Which of 10 crystals of space group R-3m that contain oxygen has a minimum direct gap of 1.828 eV, within 0.100 eV? I calculate the minimum direct gap with r2SCAN in VASP 6.6.1, one candidate at a time. Earlier calculations give the formation energy of each candidate, listed in the table below.

```
candidate,formation energy (eV/atom)
K2SrC2O6,-2.18
K2MgC2O6,-2.09
LaCdPO,-2.02
InAgO2,-1.27
K2CaC2O6,-2.20
MgGeO2,-1.70
Mg2Sc3GaO8,-3.28
Mg3Cd2O5,-2.27
Mg2Sc3AlO8,-3.49
LaAgO2,-2.43
```

Within crystals of space group R-3m that contain oxygen, the earlier data show that a higher formation energy usually means a smaller minimum direct gap. This guides which crystal I look at next.

My first calculation is for Mg2Sc3GaO8, and it gives 4.382 eV.

The result lies above the target. Next I take K2MgC2O6, with a higher formation energy of -2.09 eV/atom, and obtain 4.792 eV.

With K2MgC2O6 the value moved the wrong way, which shows that the formation energy is not the only thing that matters. The search goes on. To bring the value down, I go to a crystal with a higher formation energy: InAgO2 (-1.27 eV/atom). It gives 1.488 eV.

To bring the value up, I go to a crystal with a lower formation energy: MgGeO2 (-1.70 eV/atom). It gives 1.861 eV.

So this is the crystal the search was after, and I stop here.